Which pressure gives MgPbTeSe (P3m1) a density of 5.8 g/cm³? We accept any result within 0.1 g/cm³. To find out, we run PBEsol calculations in VASP 6.6.1. Only the following settings can be chosen for a run: 0, 1.5, 3 and 4.5 GPa.

We begin at 0 GPa. The first run gives 5.3 g/cm³.
The current value is too low. Here the physics helps, since pressure raises the density. The next setting is therefore 3 GPa. It gives 5.8 g/cm³.
That is what we wanted. The target of 5.8 g/cm³ is reached within the tolerance, and the search ends after two runs.